We look for the pressure that brings the density of MgTiO3 (R-3) to 3.89 g/cm³, with a tolerance of 0.01 g/cm³, using rigid-ion Morse calculations in LAMMPS. The runs are restricted to 0, 2.5, 5 and 10 GPa, and no other settings can be used.

At 0 GPa, the first calculation gives 3.78 g/cm³. The current value is too low, and pressure raises the density. This points towards 2.5 GPa, where the result is 3.83 g/cm³. A straight line through the last two runs reaches the target at about 5.5 GPa. The nearest available setting is 5 GPa, which gives 3.89 g/cm³. This result is close enough to the target, so no further runs are needed.